### Screening crystals that contain potassium by formation energy

Using PBE in SIESTA, I calculate the formation energy of 9 crystals that contain potassium one at a time until one gives -3.15 eV/atom within 0.08 eV/atom. The table gives the volume per atom of each candidate, taken from earlier calculations.

| candidate | structure | volume per atom (Å³) |
|---|---|---|
| K2HfMoO6 | P4/mmm | 13.42 |
| K4HgP2 | R-3m | 35.11 |
| KMoS2 | P-1 | 20.00 |
| KYTi2O6 | P4/mmm | 11.81 |
| RbKCu2O3 | R-3m | 24.52 |
| KScNb2O6 | P4/mmm | 12.85 |
| K2LiSb | Cmcm | 36.20 |
| KI | CsCl type | 41.11 |
| K3SbS4 | R3c | 29.98 |

In earlier results for crystals that contain potassium, the formation energy mostly rises with the volume per atom, so a larger volume per atom points to a higher formation energy. I picked candidates on that basis. Starting with K3SbS4, I obtain a formation energy of -1.02 eV/atom. Since the value is above the target, I choose KYTi2O6, whose volume per atom is smaller at 11.81 Å³. Its result is -3.17 eV/atom. After two runs, KYTi2O6 reaches the target with -3.17 eV/atom.